## Tuning the density of Ba2YInSe5 (Cmc2_1) by biaxial strain in the (001) plane

The question is at which biaxial strain in the (001) plane the density of Ba2YInSe5 (Cmc2_1) reaches 5.289 g/cm³, within 0.005 g/cm³. I answer it with r2SCAN calculations in VASP. The settings open to me are -1, -0.5, 0, +0.5 and +1 %. Nothing in between can be run.

The first run, at -0.5 %, gives 5.329 g/cm³.

Status: the value is too high. From physics, stretching a crystal usually lowers its density. I therefore ran 0 % next, which returned 5.301 g/cm³.

Closer, but still short of the target. Going further, to +0.5 %, gives 5.275 g/cm³.

I have to report that none of the settings fits. 0 % and +0.5 % are neighbours and bracket 5.289 g/cm³, but both are outside tolerance. Of the two, 0 % is closer at 5.301 g/cm³. A linear estimate between them gives about +0.23 %.